Strain along [100] under uniaxial stress as a means of setting the uniaxial stress of Ta3WO8 (Pmmm)

We seek the strain along [100] under uniaxial stress at which the uniaxial stress of Ta3WO8 (Pmmm) equals -2.253 GPa to within 0.500 GPa. The calculations use PBE as implemented in CP2K. Runs are limited to -1.6, -0.8, +0.8 and +1.6 %, and no intermediate settings are available.

Starting at -1.6 %, we obtain -5.233 GPa. Physically, more stretching needs more tensile stress. As the value so far is too low, the next run was made with +0.8 %, which yields 2.274 GPa. A linear estimate from the last two results places the target near -0.65 %. We therefore run at -0.8 %, the closest available setting, and obtain -2.505 GPa. The deviation from the target is now within the tolerance. In all, three runs were made.

For reference, every run discussed so far is summarised below, in the order in which it was made.

| strain (%) | uniaxial stress (GPa) |
|---|---|
| -1.6 | -5.233 |
| 0.8 | 2.274 |
| -0.8 | -2.505 |